What biaxial strain in the (0001) plane gives MoTeSe (P-6m2) a density of 7.13 g/cm³, within 0.02 g/cm³? rev-vdW-DF2 calculations in VASP provide the answer. Calculations are available only at -2, -1, 0, +1 and +2 %.

The first result, at 0 %, is 7.34 g/cm³. So far the result is too high, and stretching a crystal usually lowers its density. The search therefore continues with +2 %, giving 7.13 g/cm³. The search therefore ends, since the result is within the tolerance.